**Determination of the share of Se replaced by Te that yields a prescribed density of states near the Fermi level in HfSe2 (CdI2 type)**

At which share of Se replaced by Te does the density of states near the Fermi level of HfSe2 (CdI2 type) come to 0.266 states/eV per atom, within 0.005 states/eV per atom? This is determined below with PBE+D3(BJ) in GPAW 26.7.0. The settings considered here are restricted to 25, 50, 75 and 100 %.

The search is begun at 25 %, where 0.181 states/eV per atom is found. The first calculation used the setting at one end of the range and gave a value below the target. The search was accordingly restricted to the remaining side, where 50 % yielded 0.224 states/eV per atom. A straight line through the last two runs reaches the target at about 74 %. The nearest available setting, 75 %, gives 0.263 states/eV per atom. The required setting is 75 %, for which 0.263 states/eV per atom is found.